The goal is to find the pressure at which the effective hole mass of H11C16N3 (P-1) comes to 1.99 mₑ, give or take 0.03 mₑ. The tool for this is HSE06+D3, run in VASP. Runs were possible at a fixed set of values, namely 1, 2, 3 and 4 GPa.

A first run at 2 GPa returns 1.80 mₑ. The value is too low. One run cannot tell us the direction, so we try 3 GPa next. The result is 1.63 mₑ. By a linear estimate, the target lies near 0.9 GPa. The next run uses the closest setting, 1 GPa. It returns 1.99 mₑ. That is within the tolerance, so the search ends here.